## Locating a target exciton binding energy among crystals that contain tin

Among 11 crystals that contain tin, one with an exciton binding energy of 0.98 eV, within 0.04 eV, is sought. Candidates are calculated one at a time with HSE06+BSE in VASP 6.6.1. The crystal structures had been relaxed beforehand with HSE06. Earlier calculations supply the refractive index at 589 nm with excitons of the candidates, which the table below collects.

```
candidate  structure  refractive index at 589 nm, with excitons
SnO2           I-42d                                      1.859
Sc2GeSnO7         Cm                                      1.986
ZrSnO4         I-4m2                                      2.026
TiZn2SnO6         R3                                      2.215
SnO2          P6_322                                      1.829
TiSnO4         I-4m2                                      2.308
SnSiO4          P6_3                                      1.600
SnSiO4          P321                                      1.678
BaSnF6          R-3m                                      1.581
Si5SnN8           Pm                                      2.096
SnO2          P6_222                                      1.892
```

For crystals that contain tin, earlier results show that a higher refractive index at 589 nm with excitons mostly goes with a smaller exciton binding energy, and this guides the choice. First, Si5SnN8 is calculated, giving 0.68 eV. This result is too low, so a crystal with a lower refractive index at 589 nm with excitons is taken next: Sc2GeSnO7, with a refractive index at 589 nm with excitons of 1.986. It gives 0.59 eV. Contrary to the rule of thumb, Sc2GeSnO7 lies further from the target, which shows that the refractive index at 589 nm with excitons does not decide alone. The search continues. Since the result is too low, SnO2 (P6_322) is taken next, with its lower refractive index at 589 nm with excitons of 1.829. It gives 1.16 eV. A straight line through the last two results puts the target at a refractive index at 589 nm with excitons of about 1.879. Of the crystals left, SnO2 (P6_222) comes nearest, at 1.892, and gives 0.98 eV. The crystal sought is thus found, its value meeting the target of 0.98 eV within the tolerance.